### Pressure as a handle on the density of InAgMo2O8 (I-4)

The question is at which pressure the density of InAgMo2O8 (I-4) reaches 6.635 g/cm³, within 0.050 g/cm³. I answered it with CHGNet 0.3.0 calculations in the chgnet package. Only 0, 5, 10, 15 and 20 GPa are available as settings for the runs, so intermediate values can't be checked directly.

The first run, at 0 GPa, gives 5.752 g/cm³. As the value is too low and pressure raises the density, the search shifts to 5 GPa. That run gave 6.119 g/cm³. From the last two runs, a linear estimate gives about 12.0 GPa. The next run is at 10 GPa, the closest setting available, and it gives 6.407 g/cm³. A straight-line fit to the last two runs points to about 14.0 GPa. The nearest setting is 15 GPa, with a result of 6.610 g/cm³. That sits within the tolerance of the target, so no further runs are needed. Total: four runs.